## Finding the strain along [010] under uniaxial stress that gives Si3SnO8 (C2/m) the desired uniaxial stress

This section follows a search for the strain along [010] under uniaxial stress that brings the uniaxial stress of Si3SnO8 (C2/m) to -9.41 GPa, with a tolerance of 0.90 GPa, based on PBE runs in Quantum ESPRESSO 7.5. Runs are available at -2, -1, +1 and +2 % and at no other settings, which means the setting in question can only be one of these.

Starting at -1 %, the calculation gives -4.82 GPa. It is known that more stretching needs more tensile stress. With the current value too high, this pointed the search toward -2 %, and the run there gave -9.97 GPa. That is close enough to -9.41 GPa to fall within the tolerance, and no further runs were needed.